Finding a target band gap among crystals that contain zinc

Which of 11 crystals that contain zinc has a band gap of 3.13 eV, within 0.10 eV? The band gap is calculated for one candidate at a time with GLLB-SC in GPAW. The geometries used here come from an earlier relaxation with PBE.

The mean atomic mass is available for all candidates before the search. The list follows.

\begin{tabular}{lr}
\hline
candidate & mean atomic mass (u) \\
\hline
ZnSiN2 (P3m1) & 30.37 \\
Li2ZnSnSe4 (I-4) & 64.23 \\
ZnCdSn2O6 (R3) & 51.12 \\
Zn3Be2Te3S2 (Cm) & 66.11 \\
Zn3SeS2 (C222) & 56.54 \\
MgZn7S8 (P3m1) & 46.15 \\
Zn2CdHgS4 (P3m1) & 71.50 \\
Zn2SeS (Ima2) & 60.45 \\
HfZn4Si2GeN8 (P1) & 42.55 \\
Zn3Cd3Te4Se2 (P3m1) & 100.14 \\
ZnS (P3m1) & 48.72 \\
\hline
\end{tabular}

Earlier data on crystals that contain zinc link the mean atomic mass to the band gap. A higher mean atomic mass there mostly means a smaller band gap. This directs the search.

1. MgZn7S8 is calculated first. It gives 3.74 eV.
2. The result is above the target. The next candidate should have a higher mean atomic mass. Zn2SeS, at 60.45 u, gives 2.56 eV.
3. By a straight line through the last two results, the target lies at a mean atomic mass of about 53.54 u. Among those not yet calculated, ZnCdSn2O6 is closest, with 51.12 u. Its result is 2.86 eV.
4. Below the target. The search turns to ZnS, whose mean atomic mass is 48.72 u, a lower value. Its result is 3.48 eV.

Search closed without a match after four runs. The results so far and the search rule put the wanted mean atomic mass between 48.72 u and 51.12 u. No untried candidate has a mean atomic mass in that interval. The closest result was that of ZnCdSn2O6, at 2.86 eV.